Search over 12 films that contain tin for an electron affinity of 6.463 eV, within 0.070 eV. Method: r2SCAN. Program: VASP 6.6.1. One candidate per run.

Known mean nearest-neighbour distance, taken from earlier calculations, per candidate:

| candidate | crystal structure | film | mean nearest-neighbour distance (Å) |
|---|---|---|---|
| PtSnSe(001) | P2_13 | 9.5 Å | 2.5034 |
| CdSnAs2(11-20) | R-3m | 4.0 Å | 2.5283 |
| Ge2SnTe2Se(11-20) | P3m1 | 8.4 Å | 2.7158 |
| HfSnS4(110) | Imma | 7.8 Å | 2.4372 |
| Sn2Pb3S5(010) | C2/m | 8.8 Å | 2.7801 |
| Mg2Sn(111) | antifluorite | 3.9 Å | 2.8653 |
| SnPbTeSe(100) | P4/nmm | 6.6 Å | 2.8075 |
| SnSe(110) | rock salt | 12.6 Å | 2.7757 |
| SnO2(001) | Pbcn | 10.5 Å | 2.0205 |
| GeSnSeS(11-20) | R3m | 4.0 Å | 2.5400 |
| ZrSnS4(110) | Imma | 10.3 Å | 2.4537 |
| ZnSnO3(0001) | R-3 | 18.7 Å | 2.0057 |

For films that contain tin, earlier results indicate that the electron affinity is mostly smaller where the mean nearest-neighbour distance is larger. The search uses this to decide which candidate to try. First candidate: HfSnS4(110), with 5.225 eV. The result is below the target. SnO2(001) has a smaller mean nearest-neighbour distance (2.0205 Å) and is tried next. It gives 6.420 eV. This crystal meets the target. Done.